To find the pressure at which the minimum direct gap of Ga2O3 (corundum) comes to 2.69 eV (within 0.02 eV), I ran PBE calculations in the unnamed plane-wave code. Settings other than -2, -1, 0, 0.9, 2.1, 4.5, 9, 15, 22.5 and 30 GPa could not be run, so only those values are covered.

I began at −2 GPa and got 2.53 eV. With the first run at the end of the range already too low, the search could only move one way. Running 2.1 GPa gave 2.75 eV. From a linear estimate through the last two runs, the target should be near 0.98 GPa. The closest available setting, 0.9 GPa, gives 2.68 eV. Done: 0.9 GPa gives 2.68 eV, close enough to 2.69 eV, after three runs.